# A search over crystals of space group P-3m1 for a chosen density

The task is to find, among 12 crystals of space group P-3m1, a crystal whose density is 5.8 g/cm³ to within 0.3 g/cm³. Each candidate is calculated in turn with PBEsol, using VASP. The following table shows the known mean atomic mass of all candidates.

```
candidate   mean atomic mass (u)
TaW2MoN4                      88
Sn2PbSe3                     114
ZrHf2WN4                      86
YAl2InO6                      35
MgSc2C2                       28
Nb4BTe2C                      81
GaInAg2O4                     58
Ti2O3                         29
ZnHgPt2Si4                    96
Ga2InBi3                     147
ErAl2Ge2                      73
NaLiCu2Te2                    69
```

Since earlier results for crystals of space group P-3m1 show that those with a higher mean atomic mass mostly have a higher density, we let the mean atomic mass guide our choice.

1. We start with TaW2MoN4, whose density comes out as 14.4 g/cm³.
2. Because the value is above the target, we look for a lower mean atomic mass and take MgSc2C2 (28 u). Its result is 3.5 g/cm³.
3. A straight line through the last two results puts the target at a mean atomic mass of about 41 u. Of the candidates left, YAl2InO6 is closest, at 35 u. It gives 5.2 g/cm³.
4. The result lies below the target. Following the rule of thumb, we pick a crystal whose mean atomic mass is higher, namely NaLiCu2Te2 (69 u), and obtain 5.6 g/cm³.

This is close enough: NaLiCu2Te2 gives 5.6 g/cm³, which meets the target of 5.8 g/cm³. In all, we needed four runs.